### Finding the strain along [100] under uniaxial stress at which Nb3W3C5 (Cm) reaches a target density

Calculations with PBE in Quantum ESPRESSO are used to find the strain along [100] under uniaxial stress at which the density of Nb3W3C5 (Cm) equals 11.378 g/cm³ to within 0.009 g/cm³. Within this work, runs are possible at 0, +0.8, +1.6 and +2.4 % and at no other settings.

With 0 % as the first setting, the result is 11.446 g/cm³.

It is known that stretching a crystal usually lowers its density. With the present value too high, the next run therefore uses +0.8 %, which yields 11.403 g/cm³.

From a straight line through the last two points, about +1.27 % should reach the target. Running at the nearest setting, +1.6 %, gives 11.359 g/cm³.

Neither of the adjacent settings +0.8 % and +1.6 % meets the tolerance, although the target of 11.378 g/cm³ lies between their results. The closest result belongs to +1.6 %, with 11.359 g/cm³. A linear estimate between the two puts the crossing at roughly +1.25 %.

For reference, every run discussed in this section is collected in the following table in chronological order.

| strain (%) | density (g/cm³) |
|---|---|
| 0 | 11.446 |
| 0.8 | 11.403 |
| 1.6 | 11.359 |